For 10 crystals of space group I4/mmm that contain oxygen, the question is which one reaches a maximum zone-centre phonon frequency without LO shift of 781.1 cm⁻¹ within 20.0 cm⁻¹. One candidate after another is calculated with PBEsol, using GPAW. The following table lists the mean nearest-neighbour distance of each candidate, known from earlier calculations.

```
candidate  mean nearest-neighbour distance (Å)
BaCu2O2                                 2.3244
Bi2SeO2                                 2.5021
Ca4As2O                                 2.5522
Mg2ZnO3                                 2.1070
Ti2N2O                                  1.8820
K2NiO2                                  2.0938
BaO2                                    1.8690
CsO2                                    1.8540
Zr2N2O                                  2.0267
Ca4Sb2O                                 2.6584
```

Previous results show a trend within crystals of space group I4/mmm that contain oxygen: a larger mean nearest-neighbour distance mostly goes with a lower maximum zone-centre phonon frequency without LO shift. The search uses this to choose.

1. For the first candidate, Ca4As2O, the maximum zone-centre phonon frequency without LO shift comes out as 430.9 cm⁻¹.
2. Since the result falls short of the target, the next candidate is Mg2ZnO3, with a smaller mean nearest-neighbour distance of 2.1070 Å. Its result is 553.8 cm⁻¹.
3. A smaller mean nearest-neighbour distance is needed after this low result, and CsO2, at 1.8540 Å, is calculated next, giving 1194.3 cm⁻¹.
4. According to a linear estimate from the last two results, the target corresponds to a mean nearest-neighbour distance of about 2.0172 Å. The nearest remaining candidate is Zr2N2O, at 2.0267 Å, which yields 738.7 cm⁻¹.
5. Because the last result is too low, Ti2N2O is chosen next for its smaller mean nearest-neighbour distance, 1.8820 Å. It yields 771.5 cm⁻¹.

In total five runs were needed to find the crystal that was looked for.